Which of these 9 crystals of space group P3m1 has an effective hole mass of 0.428 mₑ, within 0.030 mₑ? We find out by running PBEsol in VASP on one candidate at a time.

Here is the band gap for each candidate, taken from earlier calculations.

| candidate | band gap (eV) |
|---|---|
| LiGaS2 | 0.6 |
| Mg7CdTe2S6 | 0.7 |
| NaLi5Sb2 | 0.6 |
| La2YScO6 | 3.5 |
| YAlP2 | 1.2 |
| Al4GaB7N12 | 2.7 |
| BaZrS3 | 1.2 |
| Al3BAs2P2 | 0.6 |
| Y3Sc2InN6 | 0.4 |

Here the band gap helps us. For crystals of space group P3m1, earlier results show that a larger band gap mostly means a larger effective hole mass, so we pick candidates accordingly.

1. We try LiGaS2 first and find 0.852 mₑ.
2. That lands too high. We choose Y3Sc2InN6, which has a smaller band gap of 0.4 eV, and get 0.422 mₑ.

Here we find it: this is the crystal we are after.